We want the pressure that brings the effective electron mass of KSbF6 (P4_2/mcm) to 0.88 mₑ. A deviation of up to 0.01 mₑ is accepted. The runs use PBEsol, in VASP 6.6.1. Calculations can be run at 0, 2.5, 5 and 10 GPa, and at no other setting.

To begin, we take 0 GPa. This yields 0.94 mₑ.
The first setting was the outermost one available. Its value was too high. So the remaining choices all lie on one side. We try 5 GPa next and obtain 0.88 mₑ.
This is within the tolerance, so the search ends.